Which of the crystals that contain molybdenum reaches the target density

Using OFR2 in VASP 6.6.1, we calculate the density of 13 crystals that contain molybdenum one by one until one reaches 14.69 g/cm³ within 0.30 g/cm³.

The table lists the mean atomic mass of each candidate, which is already known.

\begin{tabular}{lr}
\hline
candidate & mean atomic mass (u) \\
\hline
WMoSi2Ge2 (Amm2) & 80.2 \\
MgMoN2 (P6\_3/mmc) & 37.1 \\
MoC (WC type) & 54.0 \\
HfMoSi (Ima2) & 100.8 \\
WMo (P4/mmm) & 139.9 \\
Ta2WMo (Heusler) & 160.4 \\
Mo2Si (P-62m) & 73.3 \\
WMoN2 (Pmm2) & 77.0 \\
IrMo7 (Pm-3) & 108.0 \\
Cr2Mo2C3 (C2/m) & 47.4 \\
MoN (WC type) & 55.0 \\
Pd5Mo (P-62m) & 104.7 \\
Mo2N (P-31m) & 68.6 \\
\hline
\end{tabular}

The choice follows a trend in earlier results for crystals that contain molybdenum: a higher mean atomic mass usually comes with a higher density. Our first calculation, on MoC, returns 8.68 g/cm³. The result falls short of the target. We therefore pick WMo, whose mean atomic mass is higher at 139.9 u, and obtain 14.89 g/cm³. This crystal is the one the search looks for, so it ends here.